**How to find the share of Se replaced by Te that gives PbSe (single layer) a wanted mean nearest-neighbour distance**

At which share of Se replaced by Te does the mean nearest-neighbour distance of PbSe (single layer) reach 2.837 Å, within 0.010 Å? We answer this with calculations using rev-vdW-DF2 in CP2K. Runs are available at 0, 25, 50, 75 and 100 % and at no other settings.

To begin, we try 25 %. The result is 2.887 Å. We are above the target, so we need a second point to see the trend. At 75 % we get 2.988 Å.

A straight line through the last two runs reaches the target at about 0 %. The nearest available setting is 0 %, which gives 2.833 Å. That result is close enough to 2.837 Å, and we can stop.

For reference, here are all the runs from this section, in the order they were carried out.

```
share replaced (%),mean nearest-neighbour distance (Å)
25,2.887
75,2.988
0,2.833
```